The goal is the biaxial strain in the (010) plane at which W3MoSe2S6 (Imm2) has an in-plane stress of 2.5 GPa, to within 0.6 GPa. Each run uses PBE+D3(BJ) in VASP. Calculations can be done for -2, -1, +1 and +2 % and for no other setting.

A first calculation at −2 % gives −6.0 GPa. So far the result is too low. We know that more stretching needs more tensile stress. That points to +1 %, which gives 2.7 GPa. That is within the tolerance, so no further run is needed. Total: two runs. An interpolation between runs puts exactly 2.5 GPa at about +0.93 %.